I went looking among 11 films with (110) faces for one with a surface energy of 0.34 J/m² (tolerance 0.08 J/m²), running UPET with PET-OMAD-S on one candidate after another. Here is the mean nearest-neighbour distance for each candidate, taken from earlier calculations:

```
candidate     crystal structure    film  mean nearest-neighbour distance (Å)
HfN(110)              rock salt  12.8 Å                               2.1943
CuSnP2(110)               I-42d   5.9 Å                               2.2703
InNi2Sn(110)            Heusler   4.5 Å                               2.6250
AlAs(110)           zinc blende  18.1 Å                               2.4464
CuBr(110)           zinc blende  15.8 Å                               2.3734
Sc4AlN5(110)               I4/m   9.8 Å                               2.0862
IrMoO5(110)                Amm2   6.8 Å                               1.7945
TiTaC(110)                 Imma   6.5 Å                               2.0910
MgZnO2(110)              P4/mmm  10.6 Å                               2.1097
KHg2(110)                  Imma  10.8 Å                               3.1424
Hf2ZnRe(110)            Heusler   9.2 Å                               2.7351
```

Earlier results for films with (110) faces show that those with a larger mean nearest-neighbour distance mostly have a lower surface energy, so I used that to guide my choice.

I began with Hf2ZnRe(110) and found a surface energy of 1.96 J/m². That was too high. I tried KHg2(110) next, with a mean nearest-neighbour distance of 3.1424 Å, which is larger, and found 0.31 J/m². That makes this the crystal I was after, matching 0.34 J/m² closely enough.